At which share of Se replaced by Te does the in-plane Young's modulus of GaSe (single layer) come to 63.9 N/m, within 0.6 N/m? Calculations with PBEsol, carried out in GPAW 26.7.0, are used to answer this. The settings for which runs can be made are limited to 0, 16.7, 50, 83.3 and 100 %. Values between or beyond these cannot be calculated.

The initial calculation at 0 % yields 71.1 N/m. The first run, at the extreme setting, gave a value that was too high, which leaves only one direction open. The run at 50 % comes next and yields 64.1 N/m. This meets the target: at 50 %, the result is 64.1 N/m, after two runs in total.